Target band gap 1.471 eV, tolerance 0.100 eV, among 10 crystals that contain bismuth. Calculations one candidate at a time, RPBE in PySCF 2.15.1. Before these calculations, each structure was relaxed with PBEsol.

Each candidate's mean atomic mass is already available:

| candidate | mean atomic mass (u) |
|---|---|
| Y4BiSbS3 (P-6m2) | 87 |
| Ba2TaBiO6 (Fm-3m) | 76 |
| BiSbSe3 (Pnma) | 114 |
| ScBiO3 (R3c) | 60 |
| BiSbTe3 (Pnma) | 143 |
| LiBiCl6 (R-3) | 54 |
| KBiS2 (R-3m) | 78 |
| BiSb (P2/m) | 165 |
| BiSb (zinc blende) | 165 |
| TaNbBi2 (Pc) | 173 |

For crystals that contain bismuth, mean atomic mass and band gap have mostly moved in opposite directions in earlier results: a higher mean atomic mass, a smaller band gap. Candidates are picked accordingly.

Run 1: BiSb (zinc blende). Result 0.000 eV. Since the value is below the target, BiSbSe3 follows, with its lower mean atomic mass of 114 u. It gives 0.844 eV. Linear estimate from the last two results: mean atomic mass about 76 u. Closest remaining candidate Ba2TaBiO6 (76 u) gives 2.739 eV. The last two results, joined by a straight line, place the target near a mean atomic mass of 101 u. Of the remaining candidates, Y4BiSbS3 (87 u) is closest. Result 0.000 eV. A straight line through the last two results puts the target at a mean atomic mass of about 81 u. Nearest among those left: KBiS2 (78 u), giving 1.478 eV. This crystal meets the target within tolerance, found after five runs. End of search.